Using the unnamed code with PBE, substitution energy is calculated candidate by candidate to find which of 14 gallium-doped crystals that contain germanium reaches 2.32 eV within 0.08 eV. Earlier calculations give the change in volume per atom of each candidate, as listed below.

```
candidate    crystal structure                      defect  change in volume (%)
SiGe2Sn3C6                  Cm  Ga-doped, cell of 36 atoms                   0.1
Ge2BiSb3Te8                 P1  Ga-doped, cell of 28 atoms                   0.5
Y2Ge2O7                  Fd-3m  Ga-doped, cell of 44 atoms                   0.8
SiGeSnN4                P2_1/m  Ga-doped, cell of 28 atoms                  -1.9
SiGe                      P2_1  Ga-doped, cell of 32 atoms                   0.5
Si7Ge                       Pm  Ga-doped, cell of 32 atoms                   0.4
Co4SiGe3                    R3  Ga-doped, cell of 32 atoms                   0.8
Si2Ge                       Cm  Ga-doped, cell of 24 atoms                   0.7
PdPtSiGe                P2_1/m  Ga-doped, cell of 32 atoms                  -0.3
NiPtSiGe                    Pm  Ga-doped, cell of 32 atoms                   1.0
WMoSi2Ge2                 Cmmm  Ga-doped, cell of 36 atoms                   0.0
Si4Ge5Sn                 I-4m2  Ga-doped, cell of 30 atoms                   0.6
Si4GeC3                  P-43m  Ga-doped, cell of 64 atoms                   0.4
Pt2SiGe                 Pmc2_1  Ga-doped, cell of 32 atoms                   0.1
```

Guided by earlier results for gallium-doped crystals that contain germanium, in which a larger change in volume per atom mostly accompanies a higher substitution energy, the search picks candidates accordingly. First in line is Ga-doped Si4Ge5Sn, with a substitution energy of -0.03 eV. Since the value is too low, Ga-doped Y2Ge2O7 is tried next, having a larger change in volume per atom of 0.8 %. It yields 1.61 eV. A larger change in volume per atom is needed, and Ga-doped NiPtSiGe (1.0 %) is calculated next, returning 2.33 eV. With this, the crystal sought is found after three runs.